## Tuning the band gap of Ga2O3 (C2/m) by strain along [100] under uniaxial stress

At which strain along [100] under uniaxial stress does the band gap of Ga2O3 (C2/m) come to 2.20 eV, to within 0.01 eV? Calculations with PBE in GPAW are used to find out. The calculations were performed on structures previously relaxed with PBEsol. Permitted settings for the runs: 0, +1.5, +3 and +4.5 %.

A first calculation at +1.5 % yields 2.26 eV. Too high. With a single point the direction is undetermined, so 0 % is tried next and gives 2.30 eV. The previous step led away from the target, so +3 %, on the other side, is tried next. The result is 2.19 eV. This is within the tolerance, and the search ends. For exactly 2.20 eV, interpolation between the runs gives a setting of about +2.79 %.

The following table lists all runs in chronological order.

| strain (%) | band gap (eV) |
|---|---|
| 1.5 | 2.26 |
| 0 | 2.30 |
| 3 | 2.19 |